# Which value of the biaxial strain in the (010) plane gives Sc4AlN5 (Immm) the wanted volume per atom

At which biaxial strain in the (010) plane does the volume per atom of Sc4AlN5 (Immm) come to 11.01 Å³, within 0.02 Å³? We answered this with PBEsol calculations in Quantum ESPRESSO. Only 0, +0.8, +1.6 and +2.4 % are available as settings for the runs.

We started at 0 %. This gives 10.63 Å³. The current result is too low. Because stretching a crystal usually gives it more volume, the search moved to +1.6 %, which gave 10.88 Å³. From a straight line through the last two results, the target lies at about +2.43 %. At +2.4 %, the closest setting, the value is 11.00 Å³. This meets the target within the tolerance. The search required three runs.

Each run from the steps above is given in the table below, in the order performed.

```
strain (%)	volume per atom (Å³)
0	10.63
1.6	10.88
2.4	11.00
```